**Searching crystals that contain erbium for a wanted elastic constant C12**

Here we ask which of 9 crystals that contain erbium comes within 2 GPa of an elastic constant C12 of 116 GPa. Calculations with SevenNet-0 in SevenNet 0.13.0 are run for one candidate after another. Earlier calculations give us a starting point: the mean nearest-neighbour distance of each candidate, shown in the table below.

| candidate | structure | mean nearest-neighbour distance (Å) |
|---|---|---|
| LaErAsP | R3m | 2.90 |
| ErMn2AlAs | I4mm | 2.54 |
| ErAgSn | half-Heusler | 2.91 |
| ErNbInC | P6_3mc | 2.48 |
| ErHgSn | half-Heusler | 2.98 |
| LiErAg2 | P4/mmm | 3.02 |
| ErMnCoSi2 | I-4m2 | 2.45 |
| ErTaC2 | R-3m | 2.31 |
| ErVC2 | R-3m | 2.21 |

Earlier results for crystals that contain erbium show that those with a larger mean nearest-neighbour distance mostly have a lower elastic constant C12. We use this to guide the choice among the candidates. The first candidate is ErTaC2, and its elastic constant C12 comes out at 106 GPa. We are too low, which points to a crystal with a smaller mean nearest-neighbour distance. With 2.21 Å, ErVC2 fits, and it gives 117 GPa. This is the crystal we were looking for.